To find which of 9 crystals that contain niobium has an elastic constant C11 of 138.5 GPa within 10.0 GPa, I calculated the candidates one by one using UPET 0.3.1 at the PET-OMat-S level.

For each candidate, the formation energy was already available from earlier calculations. These values are as follows.

```
candidate	formation energy (eV/atom)
NbMo2 (cubic Laves)	0.1152
Zr2NbCN2 (P-3m1)	-1.2535
Ta2NbN3 (P6_3/mmc)	-0.9564
NbMnP2 (P-3m1)	-0.7195
Nb3Al (Pm-3n)	-0.1781
NbAs (I4_1md)	-0.6597
NbGaNi2 (P4/mmm)	-0.2958
NbAu7 (Im-3m)	0.1340
ScNbSn4 (I422)	-0.2004
```

Among crystals that contain niobium, a higher formation energy has mostly gone with a lower elastic constant C11 in earlier results. This guided the choice of candidates.

I began with NbGaNi2, which gave 236.0 GPa. As the result was above the target, the next candidate needed a higher formation energy. NbMo2, with 0.1152 eV/atom, gave 245.9 GPa. NbMo2 did not follow the expected trend, and its result lies further from the target. Factors other than the formation energy evidently play a part. To bring the value down, I chose NbAu7, whose formation energy is higher at 0.1340 eV/atom. Its result was 135.4 GPa. That places the crystal within the tolerance, and the search among the candidates ended there.